At which thickness of a film with (10-10) faces does the work function of Al3Cu2 (P-3m1) come to 4.37 eV, within 0.02 eV? We determine this with PBEsol in GPAW 26.7.0. For the structures, we rely on a prior relaxation with PBE. Calculations are possible at 3.6, 7.2, 10.8 and 14.4 Å and at no intermediate or further settings.

We start at 14.4 Å and obtain 4.56 eV.

A first result above the target at the outermost setting leaves only one direction open. The search therefore turns to 7.2 Å and finds 4.37 eV.

This lies within the tolerance of the target, so the search ends.